Tuning the minimum direct gap of InSe (single layer) by strain along the line at right angles to a shortest lattice vector under uniaxial stress

This search aimed to find the strain along the line at right angles to a shortest lattice vector under uniaxial stress that brings the minimum direct gap of InSe (single layer) to 1.639 eV, within 0.010 eV. All runs used PBEsol in GPAW. The possible settings were -1.6, -0.8, 0, +0.8 and +1.6 %, and runs were restricted to these.

At 0 %, the first calculation gave 1.748 eV.

The value was above the target. Since the direction was not yet known, we tried +1.6 % next and got 1.639 eV.

This was close enough to 1.639 eV, which ended the search after two runs.